Using r2SCAN in the unnamed plane-wave code, we go through 11 crystals of space group R-3m that contain nitrogen one by one, looking for a density of 17.0 g/cm³ within 0.2 g/cm³.

The following table gives the known mean atomic mass of each candidate.

```
candidate  mean atomic mass (u)
ZnCN2                        26
ZrHfN2                       74
Ti2CN                        30
Sc3InN4                      38
MgHfN2                       58
MgZrN2                       36
YZrN2                        52
Sc4InN5                      36
MgTiN2                       25
GaAlN2                       31
W3N2                        116
```

Past results for crystals of space group R-3m that contain nitrogen point the way: a higher mean atomic mass has mostly come with a higher density, and the choice follows from that.

We start with MgTiN2, which gives a density of 4.3 g/cm³. Too low a value calls for a higher mean atomic mass. The candidate W3N2, with 116 u, is calculated next and gives 17.0 g/cm³. That meets the target: W3N2 gives 17.0 g/cm³, close enough to 17.0 g/cm³. This took two runs.